Among 11 crystals that contain titanium, one with a formation energy of -0.2691 eV/atom, within 0.0300 eV/atom, was sought. Each candidate was calculated in turn with PET-OMat-S in UPET 0.3.1. Earlier calculations had already given the mean nearest-neighbour distance of every candidate. These values are listed below.

\begin{tabular}{lrr}
\hline
candidate & structure & mean nearest-neighbour distance (Å) \\
\hline
TiAs & zinc blende & 2.49 \\
ZrHfTiPdSi4 & Pm & 2.53 \\
TiAlIrRu & P4mm & 2.63 \\
Ti8Al4CN3 & P-3m1 & 2.28 \\
ZrHfTiCN2 & Amm2 & 2.22 \\
TiGe2 & Immm & 2.76 \\
HfTi3C3N & R3m & 2.18 \\
TiNbGe2 & Pmmm & 2.65 \\
Ti2FeSeS3 & Cm & 2.36 \\
TiAl2Rh & R-3m & 2.64 \\
TiCo3 & I4/mmm & 2.53 \\
\hline
\end{tabular}

The candidates were ordered using earlier results for crystals that contain titanium: in those, a larger mean nearest-neighbour distance mostly meant a higher formation energy.

TiNbGe2 came first and gave a formation energy of -0.3424 eV/atom. This was too low, so a crystal with a larger mean nearest-neighbour distance came next: TiGe2, whose mean nearest-neighbour distance was 2.76 Å. It gave -0.2841 eV/atom. Its result matched -0.2691 eV/atom within the tolerance, which made it the crystal looked for.